At which strain along [11-20] under uniaxial stress does the band gap of WMoSe2S2 (P3m1) reach 1.004 eV, within 0.010 eV? This is determined by calculations with GFN1-xTB in tblite. Calculations can be carried out at -1, 0, +1 and +2 % and at no other settings.

The search begins at 0 %, which gives 1.075 eV.

Result too high. A second setting, +1 %, is tested to fix the direction. It gives 0.999 eV.

This falls within the tolerance, so no further settings were tried.

Interpolation between the runs puts the exact value of 1.004 eV at about +0.93 %.